Finding the biaxial strain in the (001) plane that gives Hf2Ge (I4/mcm) a target c-axis Drude plasma energy

Aim: find the biaxial strain in the (001) plane at which Hf2Ge (I4/mcm) has a c-axis Drude plasma energy of 5.278 eV, within 0.010 eV, using PBEsol in the unnamed code. We can run at -0.75, 0, +0.75 and +1.5 % only.

The first run, at 0 %, gives 5.158 eV.

This is below the target. With a single run the direction is unclear, so +0.75 % is tried next: 5.114 eV.

The last step went the wrong way, so the next run is on the other side, at −0.75 %: 5.278 eV.

This meets the target of 5.278 eV within tolerance, and no further runs are needed.